Searching crystals of three elements for a wanted Young's modulus

We have 16 crystals of three elements. We want one with a Young's modulus of 100.49 GPa, give or take 10.00 GPa. Each candidate is calculated separately with MACE-MPA-0 in MACE 0.3.16.

Here is the volume per atom of each candidate. We know these from earlier calculations.

```
candidate         structure  volume per atom (Å³)
CrInO3                  R3c                  11.5
Nb3CoNi7                 Cm                  12.7
YAlO3      cubic perovskite                  10.2
Ti2N2O               I4/mmm                  14.5
Na2Sn5Bi             I4/mmm                  27.2
TiMnN                 I-4m2                  11.4
ZrGe5Sn4                R3m                  29.3
TiWN                   P3m1                  12.0
MnNi2Sb             Heusler                  14.1
Li6CS                 P-6m2                  12.1
Ga4Co3Ir              Im-3m                  12.7
Mn3W3B4                Amm2                  10.0
Ba4Se3S               Pm-3m                  36.3
Hf2SeN                 Pmm2                  15.8
NiAg2Hg                C2/m                  17.1
Al2Ga2Fe7             P-6m2                  13.0
```

We can lean on earlier results for crystals of three elements. In those, the Young's modulus is mostly lower where the volume per atom is larger. So we pick candidates with that in mind.

First up is Ba4Se3S, which gives 60.37 GPa. That is too low. So we want a crystal whose volume per atom is smaller. We take ZrGe5Sn4, with a volume per atom of 29.3 Å³. It gives 24.50 GPa. The rule of thumb fails for ZrGe5Sn4. Its result is further from the target. The volume per atom is only part of the picture. We fell short. So we pick Na2Sn5Bi, which has a smaller volume per atom of 27.2 Å³. The result is 34.59 GPa. A linear estimate from the last two points says the volume per atom should be about 13.5 Å³. The closest remaining candidate is Al2Ga2Fe7, with 13.0 Å³. Its result is 132.27 GPa. Draw a straight line through the last two results. It puts the target at a volume per atom of about 17.6 Å³. Of the crystals left, NiAg2Hg comes nearest, at 17.1 Å³. It gives 58.03 GPa. The last two results define a straight line. That line reaches the target near a volume per atom of 14.8 Å³. So we take Ti2N2O, at 14.5 Å³, and get 106.04 GPa. That does it. Ti2N2O gives 106.04 GPa, which counts as 100.49 GPa. We needed six runs.